Screening crystals that contain arsenic for a prescribed mean nearest-neighbour distance

A crystal with a mean nearest-neighbour distance of 2.62 Å within 0.03 Å is sought among 15 crystals that contain arsenic. The calculations, performed one candidate at a time, employ PBE in CP2K 2026.2.

The table below lists the previously known mean atomic mass of each candidate.

| candidate | structure | mean atomic mass (u) |
|---|---|---|
| BiAs | zinc blende | 142 |
| AlGa3Sb3As | R3m | 85 |
| ScAlInAs3 | Imm2 | 69 |
| GaIn5SbAs5 | P3m1 | 95 |
| InAsN2 | P-4m2 | 54 |
| Ga2In2AsP3 | Cm | 67 |
| Al4As3P | Amm2 | 45 |
| SrAg2As2 | P4/nmm | 91 |
| AlGa7Sb2As6 | R3 | 76 |
| AlGa3As2N2 | P3m1 | 52 |
| NiAs2 | Pnnm | 70 |
| Li3AsTe4 | I-42m | 76 |
| Al3In4As7 | C2 | 76 |
| Hf3Ru3BiAs2 | P3 | 133 |
| MgGeAsP | P-4 | 51 |

The choice of the next candidate is informed by earlier results for crystals that contain arsenic, in which the mean nearest-neighbour distance tends to be larger where the mean atomic mass is higher.

The initial candidate, BiAs, returns a mean nearest-neighbour distance of 2.91 Å.

This result is too high, so a crystal with a lower mean atomic mass is chosen next: SrAg2As2, with a mean atomic mass of 91 u. It gives 2.80 Å.

The result being too high, the search proceeds to Ga2In2AsP3, whose mean atomic mass of 67 u is lower. It returns 2.46 Å.

This result is too low, so a crystal with a higher mean atomic mass is chosen next: AlGa3Sb3As, with a mean atomic mass of 85 u. It gives 2.62 Å.

This identifies the crystal sought, and no further candidates need to be examined.